Target: a density of 4.6 g/cm³, within 0.1 g/cm³. Candidates: 9 crystals of space group I-4m2. Method: PBEsol in VASP 6.6.1, one calculation at a time.

The mean atomic mass is known for all of them. It is listed below.

| candidate | mean atomic mass (u) |
|---|---|
| LaAlSe3 | 81 |
| In2H2C | 49 |
| RbScH4 | 22 |
| Sr4MgHf3O10 | 59 |
| TiFeO4 | 28 |
| AlIn4Sb5 | 110 |
| BaMgAl3 | 49 |
| In2CuAsTe2 | 104 |
| Zr2Ge2PbC | 91 |

Among crystals of space group I-4m2, earlier results link the two properties. When the mean atomic mass is higher, the density is mostly higher. The choice follows this.

First candidate: RbScH4, giving 2.4 g/cm³.

The result is below the target. So the next pick is LaAlSe3, with a higher mean atomic mass of 81 u. It gives 4.6 g/cm³.

This crystal matches the target 4.6 g/cm³. The search stops after two runs.